This memo describes a search for the pressure at which AlGa2In3AsN5 (P3m1) has a volume per atom of 14.21 Å³, with a tolerance of 0.04 Å³. The calculations use PET-OMAD-S+D3(BJ) in UPET 0.3.1. Only the following settings can be evaluated: 0, 2, 4 and 8 GPa.

The search begins at 0 GPa, which gives 14.65 Å³.

The value so far is too high. Since pressure lowers the volume per atom, the next run uses 4 GPa, which gives 14.23 Å³.

This meets the tolerance, and the search is complete after two runs.